## A target maximum atomic spin moment among crystals that contain cadmium

Among 9 crystals that contain cadmium, which one reaches a maximum atomic spin moment of 6.44 μB within 0.30 μB? The maximum atomic spin moment is calculated for a single candidate at a time, using r2SCAN in the unnamed plane-wave code. The geometries were not relaxed in this step, but earlier with PBE. For each candidate, the density of states near the Fermi level is available from previous calculations and is listed below.

```
candidate   structure  DOS within 0.2 eV of the Fermi level (states/eV per atom)
CdCu3O4          P3m1                                                       0.66
Eu3CdO4         Pm-3m                                                       0.81
GdCdHgPt        F-43m                                                       0.54
MgCd2CuO4        P3m1                                                       0.38
Mn3CdTe4        P-3m1                                                       0.38
CrCd2FePt2        R3m                                                       0.55
CdCu2SnO4       P-3m1                                                       0.37
CdCu2GeO4       P-3m1                                                       0.41
Cd3CuO4          C2/m                                                       0.07
```

Within crystals that contain cadmium, earlier results show the densities of states near the Fermi level and maximum atomic spin moments mostly rising together, with a higher density of states near the Fermi level usually meaning a larger maximum atomic spin moment. This is what guides our choice. The first candidate is CdCu3O4, and its maximum atomic spin moment comes out as 0.65 μB. To bring the result up, we choose Eu3CdO4, whose density of states near the Fermi level is higher at 0.81 states/eV per atom. The calculation gives 6.61 μB. This is the crystal we were looking for, and the search ends here.